# Finding the right pressure for a chosen mean nearest-neighbour distance in HfTe2 (CdI2 type)

The question is simple: for which pressure does the mean nearest-neighbour distance of HfTe2 (CdI2 type) come to 2.9230 Å, within a margin of 0.0008 Å? Calculations with rVV10 in VASP supply the answer. The choice is limited, as the calculations can be carried out only at 0, 0.5, 1 and 1.5 GPa.

A first calculation at 1.5 GPa comes out at 2.9065 Å.

At this point the value is too low. It is well established that pressure usually brings the atoms closer together, so 1 GPa is the sensible next step. It gives 2.9118 Å.

The linear estimate from the two latest runs is about −0.06 GPa. Running at 0 GPa, the nearest possible setting, gives 2.9231 Å.

Close enough to the target of 2.9230 Å, that result ends the search.

For reference, all the runs are gathered in the table that follows, in the order they were made.

```
pressure (GPa),mean nearest-neighbour distance (Å)
1.5,2.9065
1,2.9118
0,2.9231
```